**Screening crystals of space group Cmmm that contain germanium for a given formation energy**

The question is which of 12 crystals of space group Cmmm that contain germanium reaches a formation energy of -0.5557 eV/atom, with a tolerance of 0.0900 eV/atom. PBEsol calculations in GPAW test one candidate at a time. The following values of volume per atom for the candidates come from earlier calculations.

| candidate | volume per atom (Å³) |
|---|---|
| CaGe2 | 22.919 |
| MnCd2Re5Ge4 | 17.440 |
| TaWSi2Ge2 | 14.648 |
| HfGeO4 | 11.048 |
| Cs2Ge2BrCl5 | 29.144 |
| ZrGeO4 | 11.109 |
| Si3GeO8 | 8.323 |
| CaMgHfGe2 | 20.301 |
| HfTaCo4Ge4 | 13.820 |
| TiGeO4 | 9.971 |
| W2Si3Ge | 13.788 |
| SiGeO4 | 8.701 |

Earlier results for crystals of space group Cmmm that contain germanium show that those with a larger volume per atom mostly have a higher formation energy, and this guides the choice.

HfGeO4 comes first. Its formation energy is -2.5640 eV/atom.

The value falls short, so the next candidate has a larger volume per atom: CaMgHfGe2 (20.301 Å³), giving -0.5274 eV/atom.

Its result matches the target of -0.5557 eV/atom within the tolerance, and the search stops after two runs.